## Biaxial strain in its plane and the mean nearest-neighbour distance of WMoO6 (single layer)

Calculations with PBE in GPAW 26.7.0 show at which biaxial strain in its plane the mean nearest-neighbour distance of WMoO6 (single layer) comes to 1.8015 Å, within 0.0020 Å. We can compute results at -3, -1.5, 0, +1.5 and +3 %, and at no other setting.

We start at -3 %. The result is 1.7867 Å.

The current result is too low. Because stretching a crystal usually moves its atoms apart, the search turned to 0 %, which gave 1.8026 Å.

The result lies within the tolerance. No further runs are needed.